# Searching over the strain along [100] under uniaxial stress for a target density in LaPd2Ge2 (I4/mmm)

Using GPAW 26.7.0 with r2SCAN, we search for the strain along [100] under uniaxial stress at which the density of LaPd2Ge2 (I4/mmm) equals 8.363 g/cm³ within 0.005 g/cm³. The set of available settings is limited to 0, +1, +2 and +3 %.

The first calculation is made at 0 % and gives 8.468 g/cm³. At this stage the value is too high. We know that stretching a crystal usually lowers its density, so we move to +2 % and obtain 8.400 g/cm³. A straight line through the last two runs reaches the target at about +3.1 %. The nearest available setting is +3 %, which gives 8.364 g/cm³. The target of 8.363 g/cm³ is met within the tolerance, and the search ends here.

Below is a summary of all the runs, kept in the order in which they were made.

| strain (%) | density (g/cm³) |
|---|---|
| 0 | 8.468 |
| 2 | 8.400 |
| 3 | 8.364 |